At which biaxial strain in the (001) plane does the volume per atom of Ti4CN (I-4m2) reach 12.573 Å³, within 0.020 Å³? Runs with PBEsol in Quantum ESPRESSO answer this. Runs are restricted to -1, -0.5, 0, +0.5 and +1 %, and the search is confined to these settings.

A first run at 0 % yields 12.677 Å³. It is known that stretching a crystal usually gives it more volume. Because the current value is too high, the next run used −0.5 % and obtained 12.586 Å³. This is within the tolerance. The search is complete after two runs.